Search over thickness of a film with (11-20) faces for the ionisation energy of Ga4SbAsP2 (R3m)

At which thickness of a film with (11-20) faces does the ionisation energy of Ga4SbAsP2 (R3m) reach 5.30 eV, within 0.02 eV? Calculations with PBE in the unnamed plane-wave code answer this. Runs are available only at 4.1, 6.1, 8.1 and 10.2 Å.

The search starts at 10.2 Å, which gives 4.84 eV. An end-of-range setting was used first. Its value was too low, and only one direction was left open. The next run, at 8.1 Å, gave 4.97 eV. The change was in the right direction but too small. Going further, to 6.1 Å, gives 5.05 eV. The last step went the right way but not far enough, so the next run is at 4.1 Å. It gives 5.29 eV. The target of 5.30 eV is met within the tolerance, and the search is complete.